### Finding the strain along a shortest lattice vector under uniaxial stress that gives As2Se3 (single layer) a set minimum direct gap

The task was to find the strain along a shortest lattice vector under uniaxial stress that brought the minimum direct gap of As2Se3 (single layer) to 1.393 eV, within 0.010 eV. Calculations were done with HSE06+D3(BJ) in VASP. All structures had first been relaxed with LDA. Runs were possible only at -2.4, -1.2, 0, +1.2 and +2.4 %.

We started at 0 %, which gave 1.345 eV.

The result fell short of the target. To find the direction, a second run followed at +1.2 %, which gave 1.297 eV.

Following a straight line through the previous two runs to about -1.2 %, we ran at the nearest setting, -1.2 %, and obtained 1.396 eV.

That result lay close enough to the target of 1.393 eV, so no further runs were made.